Here is the question. At which biaxial strain in the (001) plane does the strain normal to the plane of SiC3 (P-4m2) reach 0.8 %, within 0.1 %? We answer it with PBEsol calculations in Quantum ESPRESSO. There are runs at -2, -1, +1 and +2 %. Those are the only settings we can use.

Start with +1 %. The value comes out at −0.4 %. Right now we are too low. From physics, a crystal that is stretched in a plane usually gets thinner across it. So the next run should use −2 %. That run gives 0.8 %. That is close enough to the target. The search took two runs.